At what pressure does the volume per atom of MnGaNi2 (I4/mmm) come to 11.0 Å³? A result within 0.1 Å³ is accepted, and each run is made with PBEsol in VASP 6.6.1. The settings at which a calculation may be performed are restricted to 0, 5, 10 and 15 GPa.

A first run is made at 5 GPa, and a value of 11.3 Å³ is obtained. It is known that pressure lowers the volume per atom. With the current value too high, the setting is therefore moved to 15 GPa, and 10.8 Å³ is obtained. A straight-line estimate from the last two runs gives approximately 11.0 GPa. The nearest possible setting, 10 GPa, is taken, and a value of 11.1 Å³ results. This is within the tolerance, and the search is ended.